This section locates the strain along [11-20] under uniaxial stress at which the calculated volume per atom of Co2NiRuSi4 (R-3m) equals 11.349 Å³, within 0.004 Å³. All runs use PBE in VASP. Calculations are available only at -3.6, -2.4, -1.2 and 0 %.

At 0 %, the initial calculation yields 11.431 Å³.

-2.4 % is chosen next because the value is too high and stretching a crystal usually gives it more volume. This run gives 11.371 Å³.

Linear estimation from the two latest runs gives about -3.3 %. The nearest available setting is -3.6 %, which returns 11.348 Å³.

The search is complete after three runs, since this value matches the target within the tolerance.

The runs, in the order carried out, are collected in the following table.

```
strain (%)  volume per atom (Å³)
0                         11.431
-2.4                      11.371
-3.6                      11.348
```